## Finding the right share of Pb replaced by Sn for a chosen density in Pb6TeSe2S3 (C2/m)

The aim is to find the share of Pb replaced by Sn that gives Pb6TeSe2S3 (C2/m) a density of 7.359 g/cm³, within 0.100 g/cm³. This is worked out with a series of calculations using PBEsol in GPAW. Runs are possible at 0, 33.3, 66.7, 83.3 and 100 %, and at no other settings.

A first calculation at 0 % yields 8.120 g/cm³.

The opening run sat at one end of the range of settings, and its value was too high. With only one direction left to explore, we move to 33.3 %, which produces 7.374 g/cm³. This meets the target of 7.359 g/cm³ within the tolerance, so no further runs are needed. In all, the search took two runs.